Biaxial strain in the (11-20) plane and the volume per atom of WSi2 (P6_222)

I wanted to know at which biaxial strain in the (11-20) plane the volume per atom of WSi2 (P6_222) reaches 13.575 Å³, within 0.040 Å³. I answered this with calculations using r2SCAN in VASP. The answer has to come from runs at -2, -1, 0, +1 and +2 %, as I cannot run at any other setting.

I started at 0 %, which gives 13.354 Å³. The current value is too low. From physics, stretching a crystal usually gives it more volume. The next setting is therefore +1 %, and there the value is 13.556 Å³. The result meets the target of 13.575 Å³ within the tolerance, so the search ends after two runs.